At which biaxial strain in the (0001) plane does the minimum direct gap of MgCdSiGeO6 (R3) reach 2.85 eV, within 0.02 eV? This is answered here by calculations with revPBE in GPAW. The structures used here come from an earlier relaxation with PBE. For reference, the available settings are 0, +0.75, +1.5 and +2.25 %, and no others.

The first run, at 0 %, gives 2.95 eV.

A value above the target at the outermost setting leaves settings on one side only. The next, +0.75 %, yields 2.85 eV.

With this, the target of 2.85 eV is reached within the tolerance, and no further runs are needed.